Using rev-vdW-DF2 in VASP 6.6.1, we calculate the minimum direct gap of 9 crystals that contain antimony one after the other until one of them comes within 0.020 eV of 2.175 eV. The table below gives the mean nearest-neighbour distance for each candidate, taken from earlier calculations.

| candidate | structure | mean nearest-neighbour distance (Å) |
|---|---|---|
| Pb2SbAsTe5 | P3m1 | 3.086 |
| YGe2SbSe5 | P3m1 | 2.792 |
| Ge2Sb4Te7Se | Cm | 2.948 |
| Sc2Sb2Te3Se3 | Pm | 2.771 |
| ScGe2SbSe5 | P3m1 | 2.745 |
| WSiSb2O8 | Pm | 1.774 |
| GeBiSbTe4 | R3m | 3.006 |
| SbP5 | Cm | 2.307 |
| Bi3SbTeSe3S2 | Cm | 2.858 |

In crystals that contain antimony, as earlier results show, the minimum direct gap mostly decreases as the mean nearest-neighbour distance becomes larger. This served as our guide in the search.

First we calculate Ge2Sb4Te7Se and obtain 0.268 eV. The result is below the target. We therefore pick WSiSb2O8, whose mean nearest-neighbour distance is smaller at 1.774 Å, and obtain 2.187 eV. This crystal therefore meets the requirement, which completes the search after two runs.